The aim is to find the pressure at which WSeS (P-6m2) has a minimum direct gap of 1.63 eV to within 0.01 eV. Each run is a PBE+D3(BJ) calculation in the unnamed code. The accessible settings are limited to 0, 1.5, 3 and 4.5 GPa.

At 0 GPa, the first calculation yields 1.53 eV. Since the first run, at the extreme setting, came out too low, the search can only move in one direction. 3 GPa comes next and gives 1.60 eV. A straight line through the last two runs reaches the target at about 4.3 GPa. The nearest available setting is 4.5 GPa, which gives 1.63 eV. This is within the tolerance, so the search ends after three runs.